The task is to find, among 14 bismuth-doped crystals, one with a change in volume per atom of 2.821 %, to within 0.100 %. Each candidate is calculated separately with HSE06 in the unnamed plane-wave code.

For each candidate, the distance to the site's neighbours is already known from previous calculations:

| candidate | crystal structure | defect | mean distance to neighbours (Å) |
|---|---|---|---|
| PbTiO3 | P2_1/m | Bi-doped, cell of 30 atoms | 2.472 |
| CaAl2O4 | P2_1/m | Bi-doped, cell of 28 atoms | 2.594 |
| Cu2HgSiTe4 | I-42m | Bi-doped, cell of 32 atoms | 2.708 |
| Ta2VO6 | P4_2/mnm | Bi-doped, cell of 36 atoms | 2.269 |
| Hf2CN4 | P-3m1 | Bi-doped, cell of 28 atoms | 2.205 |
| Sn2PbTeSe2 | P2_1 | Bi-doped, cell of 24 atoms | 3.189 |
| Cu3AsSe4 | I-42m | Bi-doped, cell of 32 atoms | 2.637 |
| RuO2 | Pa-3 | Bi-doped, cell of 24 atoms | 2.223 |
| Si | Cmcm | Bi-doped, cell of 60 atoms | 2.653 |
| Ca3SiO | Imma | Bi-doped, cell of 40 atoms | 3.421 |
| In2Si2O7 | C2/m | Bi-doped, cell of 33 atoms | 2.361 |
| Ga2TeSe2 | I4_1md | Bi-doped, cell of 30 atoms | 2.715 |
| Zr3TiO8 | P-43m | Bi-doped, cell of 48 atoms | 2.086 |
| SiO2 | I-42d | Bi-doped, cell of 48 atoms | 2.079 |

For bismuth-doped crystals, previous results suggest a simple guide: where the distance to the site's neighbours is larger, the change in volume per atom is mostly smaller. The candidates are picked with this in mind.

1. The search starts with Bi-doped In2Si2O7, which gives 1.986 %.
2. Since the result lies below the target, we turn to a crystal with a smaller distance to the site's neighbours. This is Bi-doped Zr3TiO8, at 2.086 Å, and it gives 1.915 %.
3. The result for Bi-doped Zr3TiO8 moved away from the target, against the rule of thumb, so the distance to the site's neighbours is not all that counts. The search continues. Since the result lies below the target, we turn to a crystal with a smaller distance to the site's neighbours. This is Bi-doped SiO2, at 2.079 Å, and it gives 2.884 %.

That is within the tolerance of the target, and this crystal is the one we wanted.